# Finding the share of Pt replaced by Au that gives Pt (fcc) a target density

We look for the share of Pt replaced by Au at which Pt (fcc) has a density of 20.123 g/cm³, within 0.100 g/cm³, using EAM calculations in LAMMPS. Calculations are available only at the following settings: 0, 25, 75 and 100 %.

At 0 %, the result is 20.621 g/cm³. Starting at an extreme setting gave a value above the target. The remaining candidates therefore all lie on one side, and 25 % is tried next. The result is 20.121 g/cm³. Here the result meets the tolerance, and the search ends.